Calculations with SevenNet-0+D3(BJ) in SevenNet 0.13.0 are used to identify which of 13 sheets that contain tin has an energy above the bulk of 0.341 J/m², within 0.007 J/m². The candidates are treated one at a time.

The following table lists the mean nearest-neighbour distance of the candidates, taken from earlier calculations.

| candidate | form | mean nearest-neighbour distance (Å) |
|---|---|---|
| SnS2 | 4 layers | 2.581 |
| GeSn2Se6 | single layer | 2.609 |
| GeSn3Se7S | single layer | 2.623 |
| ZrSnS4 | single layer | 2.571 |
| ZrHfSn2S8 | 2 layers | 2.559 |
| Hf2SnS6 | single layer | 2.550 |
| BaSnF4 | single layer | 2.347 |
| Sn2SeS3 | single layer | 2.600 |
| ZrSnSe3S | 2 layers | 2.646 |
| Pt2Sn3S10 | single layer | 2.469 |
| MgSn3O4 | 2 layers | 2.096 |
| PtSnS4 | single layer | 2.427 |
| Zr2PtSnS8 | single layer | 2.479 |

For sheets that contain tin, earlier results indicate that the energy above the bulk is mostly lower where the mean nearest-neighbour distance is larger. The choice of the next candidate follows this. The first crystal calculated is Zr2PtSnS8, with the result 0.453 J/m². This is too high, so a crystal with a larger mean nearest-neighbour distance is taken next: GeSn3Se7S, whose mean nearest-neighbour distance is 2.623 Å. It gives 0.303 J/m². A straight line through the last two results puts the target at a mean nearest-neighbour distance of about 2.587 Å. SnS2 comes nearest among those left, at 2.581 Å. It gives 0.297 J/m². Against the rule of thumb, SnS2 lies further from the target than the previous candidate. The mean nearest-neighbour distance alone therefore does not determine the result, and the search proceeds. Since the value is too low, a candidate with a smaller mean nearest-neighbour distance follows, namely Hf2SnS6 with 2.550 Å. The calculation gives 0.368 J/m². The result lies above the target. Moving to a larger mean nearest-neighbour distance, the next candidate is ZrSnS4, at 2.571 Å, and it gives 0.345 J/m². This crystal is therefore the one sought, and the search ends.